We seek the share of Te replaced by S at which PbTe (rock salt) has a mean nearest-neighbour distance of 3.1642 Å, within 0.0100 Å. The answer comes from PBEsol calculations in VASP 6.6.1. The calculations can be done at 0, 25, 50, 75 and 100 % only.

A first run at 100 % gives 2.9540 Å.

The search started from an extreme setting. That run gave a value that was too low. All remaining settings therefore lie on one side. The next choice was 75 %, which gave 3.0287 Å.

The last two runs suggest, on a straight line, about 30 %. So the next run is at 25 %, the nearest setting. It gives 3.1642 Å.

The value falls within the tolerance. The search took three runs in all.